Using CP2K with PBE, candidates from 11 crystals of space group Cm that contain oxygen are calculated one by one until the band gap matches 2.479 eV within 0.070 eV.

The table below lists the formation energy of every candidate, taken from earlier calculations.

| candidate | formation energy (eV/atom) |
|---|---|
| CaZn3O4 | −1.73 |
| HfCdO3 | −2.47 |
| ZrSi2SnO8 | −2.50 |
| Y2VAlO7 | −3.12 |
| LaY2AlO6 | −3.18 |
| Y2VInO7 | −2.74 |
| Ba3Ti2SnO9 | −2.75 |
| ScBiO3 | −2.23 |
| Y2VGaO7 | −2.85 |
| NaLiAlCoO4 | −1.99 |
| CdSiO3 | −1.80 |

To pick the next candidate, we use a trend seen in earlier results for crystals of space group Cm that contain oxygen: a higher formation energy mostly comes with a smaller band gap. Starting with LaY2AlO6, the result is 2.804 eV. With the value above the target, Y2VAlO7 is chosen for its higher formation energy of −3.12 eV/atom. It yields 2.707 eV. That is too high, so the next candidate should have a higher formation energy: Ba3Ti2SnO9, with −2.75 eV/atom. It gives 2.496 eV. This crystal matches the target of 2.479 eV within the tolerance, so it is the one we were looking for.